Calculations with PBE in VASP were used to find the pressure that brought the density of CaCdHg6S8 (P-42m) to 6.523 g/cm³, within 0.040 g/cm³. Only the settings 0, 2, 4 and 8 GPa were available for runs.

Run 1 was made at 0 GPa and gave 6.107 g/cm³.

Since the value was too low and pressure raises the density, the setting was moved to 4 GPa. That run gave 6.545 g/cm³.

That met the target within the tolerance. The search was closed after two runs.